Goal: find the share of Zn replaced by Be that brings the transverse speed of sound of ZnSe (zinc blende) to 3.5 km/s, give or take 0.1 km/s. Method: PBEsol, code: VASP 6.6.1. Runs are possible only at 0, 25, 50, 75 and 100 %.

A first calculation at 75 % yields 3.1 km/s. Below target. To learn which way the value moves, we run at 25 % as well and obtain 2.5 km/s. Since the last step took us further off, the next setting is 100 %, on the opposite side. It yields 3.5 km/s. The result lies within the tolerance, and we stop the search at this point.